## The uniaxial stress of Al2GaInO6 (Cm) as a function of strain along [100] under uniaxial stress

Using PBE in VASP 6.6.1, we search for the strain along [100] under uniaxial stress at which Al2GaInO6 (Cm) has a uniaxial stress of −0.4 GPa, to within 0.1 GPa. Calculations are available only at -1, -0.5, +0.5 and +1 %.

We begin at +0.5 %, which gives 0.5 GPa.

It is known that more stretching needs more tensile stress. As the result was too high, the search moved to −0.5 % and obtained −0.4 GPa.

The result meets the target of −0.4 GPa within the tolerance, ending the search after two runs.